# Screening films that contain arsenic for a given ionisation energy

Question: which of 13 films that contain arsenic reaches an ionisation energy of 5.40 eV, within 0.02 eV? I compute candidates one by one using PBE in VASP. The table below lists the mean nearest-neighbour distance of every candidate, taken from earlier calculations.

```
candidate           crystal structure                   film  mean nearest-neighbour distance (Å)
Al3Ga2Sb2As3(010)                  Cm                  4.2 Å                                 2.48
Ga2In3AsP4(11-20)                 R3m                  6.2 Å                                 2.46
Al6Ga4As5P5(100)                    –  8 Å, P at the surface                                 2.39
Al4GaAs4P(11-20)                  R3m                  8.0 Å                                 2.43
AlAs(110)                 zinc blende                 14.2 Å                                 2.47
Bi4AsTe4I(010)                   C2/m                  6.5 Å                                 2.94
Ga5As3P2(11-20)                   R3m                  6.0 Å                                 2.41
CaZn2As2(10-11)                 P-3m1                 12.9 Å                                 2.59
Al2GaSb2As(100)                  Imm2                  8.6 Å                                 2.55
Al2Ga2AsP3(11-20)                 R3m                  9.8 Å                                 2.37
AlInAsP(11-20)                    R3m                  6.2 Å                                 2.45
GaIn4As5(100)                    Imm2                  8.6 Å                                 2.59
AlGa2In2As5(11-20)                R3m                  8.4 Å                                 2.52
```

Among films that contain arsenic, a larger mean nearest-neighbour distance has mostly gone with a lower ionisation energy in earlier results. This guides which candidate I try next.

Starting with Al2GaSb2As(100), I obtain 4.93 eV. Below the target, so the next candidate should have a smaller mean nearest-neighbour distance. Al2Ga2AsP3(11-20), at 2.37 Å, gives 5.41 eV. This crystal meets the target, which ends the search after two runs.